Out of 10 crystals that contain copper, we want the one with a Fermi velocity of 5.18 ×10⁵ m/s, within 0.40 ×10⁵ m/s. Candidates are calculated in turn with LDA, using SIESTA 5.4.2. The crystal structures were relaxed beforehand with PBE+D3(BJ), a different method from the one used here. Listed below is the known mean atomic mass for each of the candidates.

| candidate | mean atomic mass (u) |
|---|---|
| ScCuAsCl (R3m) | 55 |
| CuSn2 (I4/mmm) | 100 |
| In2Cu (I4/mmm) | 98 |
| GaCuO2 (P4mm) | 41 |
| Al2Cu (I4/mmm) | 39 |
| AlCuO2 (P4/mmm) | 31 |
| CuBi2 (I4/mmm) | 161 |
| Cu2TeSe (Pmm2) | 83 |
| MgCuO2 (Amm2) | 30 |
| InCuO2 (P4mm) | 53 |

For crystals that contain copper, earlier results point to a pattern: when the mean atomic mass is higher, the Fermi velocity is mostly higher as well. We choose candidates with that in mind.

First up is In2Cu, which gives 12.57 ×10⁵ m/s. That is too high, so the next pick has a lower mean atomic mass: AlCuO2, at 31 u. It gives 1.81 ×10⁵ m/s. The linear estimate from the last two results is a mean atomic mass of about 52 u. Of those left, InCuO2 is nearest at 53 u: 5.84 ×10⁵ m/s. Since that is too high, we choose GaCuO2, with a lower mean atomic mass of 41 u, and obtain 5.44 ×10⁵ m/s. This is the crystal we were after, found after four runs.